Goal of this workflow: among 8 crystals of space group P3m1 that contain phosphorus, find one whose static permittivity is within 0.1 of 11.5. The candidates are calculated one at a time in the unnamed plane-wave code at the PBEsol level.

Here is the minimum direct gap for each candidate, as found in earlier calculations.

| candidate | minimum direct gap (eV) |
|---|---|
| Al3As2P | 2.1 |
| Al3AsP2 | 2.4 |
| Al5InP6 | 1.6 |
| Al2InP3 | 1.8 |
| Al5GaAs3P3 | 1.5 |
| Al2GaP3 | 2.0 |
| Al6AsP5 | 2.1 |
| MgGePN | 1.8 |

Earlier results for crystals of space group P3m1 that contain phosphorus show that those with a larger minimum direct gap mostly have a lower static permittivity. This guides which candidate to try next. To begin, we calculate Al6AsP5 and obtain 10.7. We need to go up, so we try Al5GaAs3P3, whose minimum direct gap of 1.5 eV is smaller. The calculation gives 11.5. This crystal meets the target within the tolerance. The search took two runs in total.